Finding the share of Pb replaced by Hg that gives NaLi2Pb (Heusler) a target volume per atom

For NaLi2Pb (Heusler) we ask which share of Pb replaced by Hg gives a volume per atom of 20.23 Å³ within 0.06 Å³. The answer comes from a series of PBEsol calculations carried out in Quantum ESPRESSO. Only 0, 25, 50, 75 and 100 % can be chosen as settings for a run.

We begin with 25 %, which gives 20.90 Å³.

Too high. With only one point we do not yet know which way to move, so we run at 75 % and get 20.19 Å³. With this, we are within the tolerance of the target, and no further runs are needed.